**A target band gap among crystals that contain magnesium**

Among 14 crystals that contain magnesium, we look for a band gap of 1.698 eV with a tolerance of 0.200 eV. The band gap of each candidate is calculated with rSCAN in VASP 6.6.1, one at a time.

The following table shows each candidate with its known mean atomic mass.

| candidate | structure | mean atomic mass (u) |
|---|---|---|
| MgZnAl4O8 | F-43m | 23.26 |
| MgScGaC2 | P-4m2 | 32.60 |
| MgZnO2 | R-3m | 30.42 |
| MgS | P6_3mc | 28.18 |
| LiMgP | half-Heusler | 20.74 |
| MgCdO2 | P4/mmm | 42.18 |
| MgInAg2 | Heusler | 88.72 |
| MgSiAs2 | R-3m | 50.56 |
| MgO | wurtzite | 20.15 |
| Mg4PbBi2P2 | P4/mmm | 87.15 |
| Mg2C3 | C2/m | 16.93 |
| BaCaMg4Bi4 | P2/m | 111.05 |
| Mg2Ge | antifluorite | 40.41 |
| MgSiO3 | Cmcm | 20.08 |

For crystals that contain magnesium, earlier results give a useful rule: when the mean atomic mass is higher, the band gap is mostly smaller. The choice below follows this rule.

1. The first calculation is for MgScGaC2 and gives 0.572 eV.
2. Too low. Following the rule of thumb, we pick Mg2C3, with a lower mean atomic mass of 16.93 u. The result is 1.816 eV.

No further crystals need to be checked, because this result is within the tolerance. This crystal is the one that was looked for.